At which strain along [100] under uniaxial stress does the uniaxial stress of ZrTi3Si8 (Amm2) reach 1.824 GPa, within 0.400 GPa? Calculations with PBEsol in the unnamed plane-wave code answer this question. Calculations can only be run at -1.5, -0.75, +0.75 and +1.5 %.

The search begins at −0.75 %, which gives −2.019 GPa. It is known that more stretching needs more tensile stress. As the current value is too low, the next setting is +1.5 %, and it gives 3.787 GPa. Drawing a straight line through the last two results puts the target near +0.74 %, so the next run is at +0.75 %. It gives 1.920 GPa. The target of 1.824 GPa is met within the tolerance, and no further runs are needed.